### Setting the strain along [100] under uniaxial stress for a target uniaxial stress in TiWO5 (Pmm2)

Calculations with PBE in Quantum ESPRESSO 7.5 are used to find the strain along [100] under uniaxial stress at which the uniaxial stress of TiWO5 (Pmm2) comes to −7.2 GPa, within 1.0 GPa. The available runs cover -2.4, -1.2, +1.2 and +2.4 % and nothing in between.

We start at −2.4 % and obtain −12.4 GPa. So far the result is too low, and more stretching needs more tensile stress. That points the search toward +1.2 %, where the value becomes 7.3 GPa. Drawing a straight line through the last two points puts the target near −1.4 %. The closest setting we can use is −1.2 %, and it yields −6.7 GPa. With the target reached within the tolerance, no further runs are needed. In total the search took three runs.